Setting the in-plane stress of Al2CuAg (P2/m) through control of biaxial strain in the (001) plane

The aim is to find the biaxial strain in the (001) plane that brings the in-plane stress of Al2CuAg (P2/m) to 1.3 GPa within 0.2 GPa, using PBE calculations performed in the unnamed plane-wave code. The available runs are restricted to the settings -2.4, -1.2, +1.2 and +2.4 %.

At +2.4 %, the first run yields 2.4 GPa. The last value was too high. Because more stretching needs more tensile stress, the search continued at −1.2 %, where the value is −1.4 GPa. A linear estimate from the last two runs places the target near +1.4 %. The closest setting available, +1.2 %, yields 1.3 GPa. This lies within the tolerance, and the search is complete after three runs.

A record of all runs, in the sequence performed, is given in the table below.

```
strain (%),in-plane stress (GPa)
2.4,2.4
-1.2,-1.4
1.2,1.3
```